Searching among sheets that contain antimony for a given ionisation energy

The task is to find, among 9 sheets that contain antimony, a crystal whose ionisation energy is 5.38 eV, with a tolerance of 0.03 eV. Each candidate is calculated in turn using PBE+D3 in GPAW. Before these calculations, the structures were relaxed with PBE+D3(BJ).

The table below lists the band gap of each candidate, taken from earlier calculations.

```
candidate,form,band gap (eV)
BiSbTeSe2,single layer,1.0
Bi3SbTe6,single layer,1.0
BiSb3Te6,2 layers,0.4
Sb2S3,3 layers,0.4
Sb4Te3Se3,single layer,0.4
Sb2Se3,single layer,0.9
BiSbTe3,3 layers,0.4
BiSbI6,3 layers,2.2
Sb2Te3,2 layers,0.4
```

For sheets that contain antimony, previous results indicate that the ionisation energy is mostly higher where the band gap is larger. The search makes use of this when choosing the next crystal.

The search begins with BiSbTe3, for which the calculation gives 4.51 eV. That is too low, so the next candidate is a crystal with a larger band gap: BiSbTeSe2, whose band gap is 1.0 eV. It gives 5.40 eV. That matches the target, 5.38 eV, and the search ends here.